For AlAgPt2Mo12 (P2/m), the biaxial strain in the (010) plane is varied until the mean nearest-neighbour distance comes to 2.513 Å within 0.002 Å. Method: PBE, program: VASP 6.6.1. Runs are possible only at the following settings: -3, -2, -1 and 0 %.

At 0 %, 2.548 Å is obtained. Result so far: too high. It is known that stretching a crystal usually moves its atoms apart. Accordingly, −2 % was run next and gave 2.525 Å. By a straight line through the two latest results, the target lies at about −3.0 %. The run at −3 %, nearest to it, gives 2.513 Å. This meets the target of 2.513 Å within the tolerance. No further runs were made.